### HfPtS4 (P2/m): band gap as controlled by biaxial strain in the (100) plane

The aim is to find the biaxial strain in the (100) plane at which HfPtS4 (P2/m) has a band gap of 0.660 eV (tolerance 0.010 eV). Calculations were run with PBE in CP2K 2026.2. Geometry relaxation was done separately with rev-vdW-DF2, and the resulting structures were used as they stood. The available settings are limited to -3.6, -2.4, -1.2 and 0 %.

Starting at 0 %, the value obtained is 0.730 eV. The first run used a setting at one end of the available range, and its value was too high. Only settings on one side therefore remain, and the next is -1.2 %, which gives 0.692 eV. Drawing a straight line through the last two results puts the target near -2.2 %. At -2.4 %, the nearest setting available, the value is 0.618 eV. The settings -2.4 % and -1.2 % are adjacent, and their results bracket 0.660 eV. Neither is close enough, so no setting is accepted. The nearest result is 0.692 eV, from -1.2 %, and a straight line between the two points crosses the target at about -1.7 %.